## Search among crystals of space group R-3m for a chosen minimum direct gap

Among 10 crystals of space group R-3m, one is sought whose minimum direct gap lies within 0.06 eV of 0.28 eV. Candidates are calculated one after the other, using r2SCAN in VASP 6.6.1. For each candidate, the formation energy is known from earlier calculations. The values follow.

```
candidate   formation energy (eV/atom)
Li4NF                          −1.3000
CdHgO2                         −0.8401
HgPb2B2O6                      −1.6643
NaAg7O4                        −0.3352
Ge5Te2Se3                      −0.0727
Mg3ZnSn2O8                     −2.3066
Sc5Al3N8                       −1.8636
ScTlSe2                        −1.4630
NaInS2                         −1.1132
CuBiF4                         −1.9600
```

For crystals of space group R-3m, the minimum direct gap mostly falls as the formation energy rises. Earlier results show this. The choice of the next candidate follows it.

ScTlSe2 is calculated first. It gives 1.42 eV. This is too high. A crystal with a higher formation energy is next: NaAg7O4, with −0.3352 eV/atom. It gives 0.85 eV. The result is above the target. The next candidate should have a higher formation energy. Ge5Te2Se3, at −0.0727 eV/atom, gives 0.29 eV. The crystal meets the target. No further candidates are needed.